Search among 13 lead-doped crystals for a substitution energy of -1.4 eV, within 0.1 eV. Each substitution energy is calculated separately, with r2SCAN in the unnamed plane-wave code. From earlier calculations, the change in volume per atom is known for every candidate. It is listed below.

| candidate | crystal structure | defect | change in volume (%) |
|---|---|---|---|
| Cu2ZnSnS4 | I-4 | Pb-doped, cell of 32 atoms | 3.99 |
| InPt7 | Fm-3m | Pb-doped, cell of 32 atoms | 0.80 |
| GeSn | wurtzite | Pb-doped, cell of 36 atoms | 0.55 |
| In3AgP2Te2 | P-4m2 | Pb-doped, cell of 32 atoms | 1.33 |
| Al2GaInP4 | R3m | Pb-doped, cell of 32 atoms | 2.67 |
| SrCu2Sb2 | Cmme | Pb-doped, cell of 30 atoms | 0.46 |
| Mg2AgPd | P4/mmm | Pb-doped, cell of 32 atoms | 2.15 |
| Li2Mg | Cmcm | Pb-doped, cell of 36 atoms | -0.94 |
| Ti3AlC | Pm-3m | Pb-doped, cell of 40 atoms | 0.79 |
| Ag6Au7 | R-3m | Pb-doped, cell of 52 atoms | 1.03 |
| Ti5Ga4 | P6_3/mcm | Pb-doped, cell of 36 atoms | 1.98 |
| Th2Sn3Bi3 | R-3m | Pb-doped, cell of 32 atoms | 0.43 |
| Lu3GaO6 | R-3 | Pb-doped, cell of 40 atoms | 3.89 |

The choice rests on earlier results for lead-doped crystals. In these, the change in volume per atom and the substitution energy mostly rise together.

Pb-doped Mg2AgPd is calculated first. It gives 0.3 eV. Too high. Next comes a crystal with a smaller change in volume per atom, Pb-doped GeSn (0.55 %). Result: 0.4 eV. With Pb-doped GeSn the result got worse, not better. So the change in volume per atom is not the whole story. The search continues. Since the result is too high, the next candidate has a smaller change in volume per atom. This is Pb-doped Li2Mg, with -0.94 %. Its result: -1.4 eV. That is close enough to -1.4 eV. This crystal is the answer.